To find the biaxial strain in the plane normal to [001] that brings the minimum direct gap of SiC (wurtzite) to 3.94 eV (within 0.02 eV), I ran a series of PBE calculations in the unnamed plane-wave code. My runs are limited to 0, +0.6, +1.8, +2.4 and +3 %, with nothing in between.

I started at +3 % and got 3.55 eV. A run at one limit of the range gave a value that is too low. The search can only move inward from there. Next comes +1.8 %, with a result of 3.71 eV. Fitting a straight line to the last two points puts the target near +0.08 %, so I ran the closest available setting, 0 %, and got 3.94 eV. This is close enough to 3.94 eV, so no further runs were needed.